The aim is to find a crystal among 8 cadmium vacancies in crystals that contain sulfur whose defect formation energy is 2.73 eV, accurate to 0.05 eV. Candidates are run one at a time with PBEsol in the unnamed plane-wave code.

Earlier calculations give the following maximum shifts of a host atom for the candidates.

| candidate | crystal structure | defect | max. shift of a host atom (Å) |
|---|---|---|---|
| Cd3Hg2S5 | R3m | Cd vacancy (site 3 of 3), cell of 29 atoms | 0.23 |
| Zn2Cd5Se6S | R3m | Cd vacancy (site 5 of 5), cell of 41 atoms | 0.29 |
| Zn2Cd2HgS5 | R3m | Cd vacancy (site 2 of 2), cell of 29 atoms | 0.22 |
| ZnCd3Te2S2 | Cmm2 | Cd vacancy (site 1 of 2), cell of 31 atoms | 0.70 |
| Zn3Cd2Se4S | R3m | Cd vacancy (next to 4 Se), cell of 29 atoms | 0.33 |
| Zn3Cd4SeS6 | R3m | Cd vacancy (site 2 of 4), cell of 41 atoms | 0.23 |
| Cd4Se3S | Cm | Cd vacancy (site 1 of 4), cell of 31 atoms | 0.16 |
| Zn5Cd5Te8S2 | Cm | Cd vacancy (site 4 of 5), cell of 39 atoms | 0.34 |

Previous results for cadmium vacancies in crystals that contain sulfur point to a trend: a larger maximum shift of a host atom mostly comes with a lower defect formation energy. The search follows this trend.

Starting with the Cd vacancy in Zn2Cd5Se6S, the result is 3.15 eV. This is above the target, so we move to a crystal with a larger maximum shift of a host atom, namely the Cd vacancy in Zn5Cd5Te8S2 (0.34 Å), which gives 2.05 eV. The last two results, taken on a straight line, reach the target at a maximum shift of a host atom of approximately 0.31 Å. The candidate closest to this value is the Cd vacancy in Zn3Cd2Se4S (0.33 Å), for which the result is 2.85 eV. The results gathered so far, together with the search rule, narrow the maximum shift of a host atom of the wanted crystal to between 0.33 Å and 0.34 Å. As there are no untried candidates in that range, the search ends here. The closest we got was the Cd vacancy in Zn3Cd2Se4S's value of 2.85 eV.